Using UPET at the PET-OMat-S level, we looked for a crystal among 12 crystals of three elements whose shear modulus is 93.20 GPa, within 4.00 GPa, one calculation at a time. The mean nearest-neighbour distance of each candidate is already known from earlier calculations:

```
candidate              mean nearest-neighbour distance (Å)
LiYGe (P6_3mc)                                        2.72
Co2IrSi6 (P-3m1)                                      2.32
Cu2AgPt (R-3m)                                        2.68
Pb2SeS (C2/m)                                         3.04
Nb3CrN4 (Imm2)                                        2.17
GeSn2C (R3m)                                          2.35
VNi2Sn (Heusler)                                      2.62
Fe3Co4Pd (Pm)                                         2.44
Mn2CoNi (Pmm2)                                        2.44
Ir3WO8 (Immm)                                         1.99
ZrPtGe (half-Heusler)                                 2.69
MnSiO4 (Cmmm)                                         1.82
```

For crystals of three elements, earlier results show that a larger mean nearest-neighbour distance mostly goes with a lower shear modulus. The choice of candidate follows this.

The first candidate is Co2IrSi6, with a shear modulus of 53.50 GPa. That is too low, so next is a crystal with a smaller mean nearest-neighbour distance: Ir3WO8, at 1.99 Å. It gives 94.23 GPa. This meets the target of 93.20 GPa, so it is the crystal in question.